# Search for the biaxial strain in the (001) plane that gives CoSi2 (fluorite) a target density

The question is at which biaxial strain in the (001) plane the density of CoSi2 (fluorite) reaches 5.26 g/cm³, within 0.01 g/cm³. Calculations with AM05 in SIESTA answer it. Only the settings -4.5, -3, -1.5 and 0 % are available for runs.

A first run at -1.5 % gives 5.16 g/cm³.

Status: the value is too low. Known relation: stretching a crystal usually lowers its density. Next setting: -4.5 %. Result: 5.26 g/cm³.

This matches the target of 5.26 g/cm³ closely enough. The search ends.